Let's search 11 crystals that contain cadmium for one whose transverse speed of sound comes to 1.499 km/s, within 0.020 km/s, calculating one candidate at a time with PET-OMat-S in UPET.

From earlier calculations we already know the volume per atom of each candidate:

| candidate | volume per atom (Å³) |
|---|---|
| CdSiAs2 (R3m) | 25.76 |
| MgCdHg2Te3S (Aem2) | 33.28 |
| Cd4HgS5 (R3m) | 26.31 |
| CdHgSeS (Pmm2) | 28.42 |
| Mg2Cd2Te2SeS (Pmm2) | 30.65 |
| ZnCd7Se8 (P3m1) | 29.12 |
| MgCdHgO3 (Cmc2_1) | 15.76 |
| Mg2Cd3SeS4 (R3m) | 25.65 |
| ZnCdCu4Ge2Se8 (Amm2) | 23.22 |
| CaCdSeS (Pmm2) | 30.71 |
| Cd2HgSe2S (P3m1) | 28.90 |

Earlier results for crystals that contain cadmium show that those with a larger volume per atom mostly have a lower transverse speed of sound, so we use that to choose. The search opens with Cd4HgS5, with a transverse speed of sound of 1.840 km/s. The result exceeds the target, and the search turns to a larger volume per atom. The choice is MgCdHg2Te3S, at 33.28 Å³, which yields 1.496 km/s. That matches 1.499 km/s, so the search ends here after two runs.